## Finding the pressure that sets the volume per atom of AgGaS2 (I-42d)

For AgGaS2 (I-42d), we search for the pressure that gives a volume per atom of 20.698 Å³ within 0.050 Å³. The runs use PBEsol in the unnamed plane-wave code. Calculations are available only at 0, 1, 2 and 4 GPa.

The first run, at 0 GPa, gives 20.956 Å³. Because pressure lowers the volume per atom, a result that is too high points to 2 GPa. That setting gives 20.419 Å³. Drawing a straight line through the last two results points to about 1.0 GPa. At the nearest setting, 1 GPa, the result is 20.678 Å³. The target is reached within the tolerance. In total, three runs were made.